# Selecting from crystals of three elements by formation energy

Target: formation energy of -1.030 eV/atom ± 0.100 eV/atom among 15 crystals of three elements. Candidates are calculated one by one with r2SCAN in VASP. Earlier calculations give the mean nearest-neighbour distance of each candidate:

| candidate | structure | mean nearest-neighbour distance (Å) |
|---|---|---|
| AlSiP3 | Pnma | 2.255 |
| K4CdSb2 | R-3m | 3.189 |
| TlCu2Se2 | I4/mmm | 2.645 |
| Li2MoO4 | spinel | 1.876 |
| ZnSiO3 | R32 | 1.833 |
| Y4S3O3 | P2/m | 2.411 |
| SnSeS | Pc | 2.456 |
| Li2Se3C | P6_3/mcm | 2.163 |
| Sr3WO6 | Fm-3m | 2.181 |
| AlRuMo2 | Heusler | 2.684 |
| TiTa2Co9 | R3m | 2.456 |
| In8CuAg3 | C222 | 2.860 |
| Li2GeO3 | Cmc2_1 | 1.803 |
| InAgRe2 | P4/mmm | 2.736 |
| Li4BrN | R-3m | 2.103 |

The choice of candidates follows a trend seen earlier for crystals of three elements. Those with a larger mean nearest-neighbour distance mostly have a higher formation energy.

Run 1, TiTa2Co9: -0.076 eV/atom. Above target. Next is Li2Se3C, with a smaller mean nearest-neighbour distance of 2.163 Å: -0.405 eV/atom. Too high. Li2MoO4, whose mean nearest-neighbour distance is 1.876 Å, is smaller in mean nearest-neighbour distance and gives -2.364 eV/atom. Drawing a straight line through the last two results gives about 2.071 Å for the mean nearest-neighbour distance. Of those left, Li4BrN (2.103 Å) is nearest: -0.960 eV/atom. This crystal meets the target within the tolerance. The search stops here.